Sought is a crystal among 9 crystals that contain potassium whose formation energy is -1.631 eV/atom (within 0.060 eV/atom). Candidates are calculated one after the other with r2SCAN, using GPAW.

Values of mean nearest-neighbour distance, known for each candidate from previous calculations, are summarised in the following table.

| candidate | mean nearest-neighbour distance (Å) |
|---|---|
| KHf2InO6 (P4/mmm) | 2.19 |
| KSnI3 (cubic perovskite) | 3.35 |
| K6ZnS4 (P6_3mc) | 2.81 |
| K4HgP2 (R-3m) | 2.91 |
| K2MgCl4 (I4/mmm) | 2.65 |
| K2SnCl6 (P4/mnc) | 2.63 |
| K2MgF4 (I4/mmm) | 2.17 |
| K2GeSnBr6 (Pm) | 2.74 |
| KNaCl2 (P4/mmm) | 3.00 |

Earlier results for crystals that contain potassium show that those with a larger mean nearest-neighbour distance mostly have a higher formation energy. This was used to guide the choice of candidates.

The search is started with KHf2InO6. Its formation energy is found to be -2.687 eV/atom.

The value lies below the target, and a candidate with a larger mean nearest-neighbour distance is taken: K2MgCl4 (2.65 Å), which gives -2.225 eV/atom.

The linear estimate from the last two results is a mean nearest-neighbour distance of about 3.24 Å. The remaining candidate nearest to that is KSnI3, at 3.35 Å, and it gave -1.079 eV/atom.

Fitting a straight line to the last two results gives a mean nearest-neighbour distance of about 3.01 Å. So KNaCl2 is next, at 3.00 Å. Its result is -2.117 eV/atom.

Search outcome: no match. According to the guiding rule and the values computed so far, the wanted crystal should have a mean nearest-neighbour distance in the range 3.00 Å to 3.35 Å. No candidate left untested falls within this range. The closest value, -2.117 eV/atom, was given by KNaCl2.